The aim here is to find the pressure at which the minimum direct gap of HgS (P3_221) reaches 2.441 eV, within 0.030 eV. This is done with calculations using DD-r2SCANH in VASP 6.6.1. A separate method, HSE06+D3, was used to relax the crystal structures before these calculations were made. Calculations can only be carried out at the following settings: 0, 0.5, 1, 1.5 and 2 GPa.

The search starts at 2 GPa, where the result is 2.164 eV. Since the first result was too low and it came from the setting at the very end of the range, the search had to move in the only direction left. This led to 1.5 GPa, which gave 2.275 eV. Since the last step was in the right direction but too small, the next run is made at 1 GPa. The value there is 2.430 eV. This meets the target of 2.441 eV within the tolerance, and the search ends.